Aim: a crystal among 11 films with (010) faces that contain phosphorus with an electron affinity of 3.759 eV, within 0.020 eV. Method: PBE0@PBE in GPAW 26.7.0, one candidate at a time. For the structures, I used those obtained earlier by relaxation with PBEsol. For each candidate the band gap is available from earlier calculations and is listed here.

```
candidate,crystal structure,film,band gap (eV)
Al6Sb3AsP2(010),Cm,18.6 Å,1.584
AlIn2SbP2(010),Imm2,10.6 Å,1.631
GaPN2O(010),Cm,8.8 Å,5.094
AlGa2AsP2(010),Cm,5.9 Å,1.696
Ga3AsP2(010),Cm,11.7 Å,2.339
Ga5SbAs2P2(010),Cm,4.0 Å,2.924
Al2In2As3P(010),Cm,10.3 Å,2.132
Al6SbAsP4(010),Cm,17.9 Å,1.849
Al3GaP4(010),Cm,5.8 Å,2.600
Ga3InP4(010),Cm,9.8 Å,2.300
GaIn2AsP2(010),Imm2,8.2 Å,2.356
```

Among films with (010) faces that contain phosphorus, a larger band gap has mostly gone with a smaller electron affinity in earlier results. I let this guide my choice.

Run 1: GaIn2AsP2(010), with an electron affinity of 3.392 eV.

With the result below the target, I go to a smaller band gap and calculate Al6Sb3AsP2(010) (1.584 eV). It gives 3.833 eV.

Linear estimate from the last two results: the target at a band gap near 1.714 eV. The closest remaining candidate is AlGa2AsP2(010), with 1.696 eV, and it yields 4.467 eV.

With AlGa2AsP2(010), the value moved away from the target. This shows that the band gap is not the only thing that counts. I continue. Since the result exceeds the target, I choose Ga3AsP2(010), with a larger band gap of 2.339 eV. It yields 3.559 eV.

Drawing a straight line through the last two results gives a band gap of about 2.197 eV for the target. Of those left, Al2In2As3P(010) is closest, at 2.132 eV. The result is 3.777 eV.

With this crystal the target is met, and I end the search after five runs.